Search among films that contain germanium for a target work function

Our aim was to identify, among 9 films that contain germanium, a crystal with a work function of 4.311 eV to within 0.070 eV. Each candidate's work function was calculated in turn with PBE in GPAW.

The table below lists the mean nearest-neighbour distance of the candidates, taken from calculations carried out earlier.

| candidate | crystal structure | film | mean nearest-neighbour distance (Å) |
|---|---|---|---|
| Ta3Si3GeSn2(001) | – | 13 Å, Sn at the surface | 2.65 |
| GePb(110) | zinc blende | 11.4 Å | 2.78 |
| CoIrSiGe(100) | P2_1 | 9.3 Å | 2.34 |
| Si2Ge3Pb(11-20) | P3m1 | 6.2 Å | 2.48 |
| LaPd2Ge2(100) | I4/mmm | 8.8 Å | 2.64 |
| ZrGe(100) | Pnma | 10.6 Å | 2.69 |
| WMoSi3Ge(010) | Amm2 | 6.9 Å | 2.55 |
| YGe(010) | Cmcm | 16.1 Å | 2.85 |
| MoGe2(010) | Pnma | 5.2 Å | 2.53 |

The selection was guided by the trend seen earlier for films that contain germanium, in which a larger mean nearest-neighbour distance mostly comes with a smaller work function.

For MoGe2(010), the first candidate, the work function turned out to be 4.548 eV.

The result was too high. We therefore chose a candidate with a larger mean nearest-neighbour distance, WMoSi3Ge(010) with 2.55 Å, and obtained 4.297 eV.

That matches the target of 4.311 eV, and the search was complete.